Among 10 crystals of four elements, a crystal with a band gap of 1.348 eV (tolerance 0.080 eV) is sought. Candidates are calculated one after the other with LAK using VASP. Prior to these calculations, all structures were relaxed using PBEsol.

Each candidate is listed with its mean atomic mass, which is known beforehand.

| candidate | structure | mean atomic mass (u) |
|---|---|---|
| SrZrAl2O6 | P4/mmm | 32.9 |
| Ba2CaMoO6 | I4/m | 50.7 |
| CaAgPO4 | Cmcm | 34.7 |
| Li4VInO6 | Cm | 24.1 |
| Al7InSb7As | Cm | 76.9 |
| MgPb4TeSe4 | R3m | 129.7 |
| In5SbAs2P2 | R3m | 90.8 |
| Cs2SI3Br3 | R3m | 102.0 |
| Mg2HfTiO6 | P4/mmm | 37.1 |
| Sc2SnPbO6 | R-3 | 51.2 |

Among crystals of four elements, those with a higher mean atomic mass have mostly been found to have a smaller band gap. The choice is guided accordingly.

Starting with Ba2CaMoO6, the result is 2.751 eV. Since the result is too high, a higher mean atomic mass is required. The candidate In5SbAs2P2 (90.8 u) gives 0.000 eV. A straight line through the last two results puts the target at a mean atomic mass of about 71.2 u. Of the remaining candidates, Al7InSb7As comes nearest (76.9 u) and gives 1.606 eV. On the basis of the results obtained and the rule by which the search was guided, the wanted crystal is expected to have a mean atomic mass between 76.9 u and 90.8 u. No untried candidate falls within this range, and the search is therefore closed without a match. The closest result, 1.606 eV, was obtained for Al7InSb7As.